At which share of N replaced by P does the lattice parameter a of BN (Fmm2) come to 2.8626 Å, to within 0.0400 Å? We answer this question with GFN1-xTB calculations in tblite. Only the settings 0, 25, 50, 75 and 100 % may be used for runs. Intermediate values are not accessible.

A first calculation at 100 % gives a value of 3.2283 Å. The first run was made at the extreme setting, and the value obtained is too high. Only settings on one side remain, so 75 % is taken next. It gives 3.0540 Å. A straight line through the last two runs reaches the target at about 48 %. The nearest available setting is 50 %, which gives 2.8647 Å. This lies within the tolerance of the target, and the search ends here after three runs.